The question is which share of Ge replaced by Si gives BaZrAl4Ge4 (P2/m) a formation energy of −0.204 eV/atom, within 0.001 eV/atom. It is answered by calculations with MACE-MPA-0, carried out in MACE. Calculations are available only at the following settings: 0, 25, 50, 75 and 100 %.

Starting at 0 %, the result is −0.245 eV/atom. The first run was made at a setting at one end of the range, and its value was too low, so only settings on one side remain. The next run therefore uses 25 %, which gives −0.229 eV/atom. On a straight line through the two latest runs, the target falls at about 64 %. At 75 %, the nearest setting, the value is −0.209 eV/atom. The last step went the right way but not far enough, so the next run is at 100 %. It gives −0.202 eV/atom. Neither 75 % nor 100 %, which are neighbouring settings, gives a result within the tolerance, although the target of −0.204 eV/atom lies between their values. The better of the pair is 100 %, giving −0.202 eV/atom. Interpolating linearly, the target would be met at about 93 %.